Among 13 crystals of four elements, one is wanted with a band gap of 1.180 eV, give or take 0.200 eV. The band gap comes from HSE06 calculations in VASP, run for one candidate at a time. To guide the choice, the mean atomic mass is known for all candidates:

```
candidate    structure  mean atomic mass (u)
Bi2SbAs5Te6         Pm                 120.0
Al2GaAg3S6        P31m                  53.3
ZnIn4As4S          R3m                  85.6
MgHg3Se2S2         R3m                 106.0
Ba2TiSnO6        Fm-3m                  53.7
Ga2TeSeS            Cc                  75.6
Y3Sc2GaN6         C2/m                  42.5
BaZrAl2O6          R32                  37.9
Zn2GePbAs4          C2                  88.8
MgAg2SnTe4         I-4                 108.6
LaY2Sc3O9           Cm                  39.7
ZnAg2SnS4        I-42m                  66.0
LiScRhSb         F-43m                  69.1
```

As a guide, earlier results show that crystals of four elements with a higher mean atomic mass mostly have a smaller band gap.

The first crystal calculated is ZnIn4As4S. Its band gap is 0.584 eV. Too low. Moving to a lower mean atomic mass, the next choice is LiScRhSb (69.1 u), which yields 1.212 eV. The result falls within the tolerance, so this crystal is the answer and no more candidates need checking.